To find the strain along [001] under uniaxial stress at which SnSiO4 (P2_1) attains a uniaxial stress of -0.58 GPa, within 0.06 GPa, we performed a series of MACE-MPA-0 calculations with MACE. Since runs are possible only at -1.5, -0.75, +0.75 and +1.5 %, the answer is restricted to these values.

At +0.75 %, the initial run gives 0.26 GPa.
It is known that more stretching needs more tensile stress. As the current result was too high, this pointed to -0.75 % as the next setting, and the run there gave -0.27 GPa.
A straight line through the last two results reaches the target at about -1.63 %. The nearest available setting is -1.5 %, which gives -0.55 GPa.
This is close enough to the target of -0.58 GPa to fall within the tolerance, which ended the search.

All calculations referred to in the preceding paragraphs are gathered in the table below, listed chronologically.

```
strain (%),uniaxial stress (GPa)
0.75,0.26
-0.75,-0.27
-1.5,-0.55
```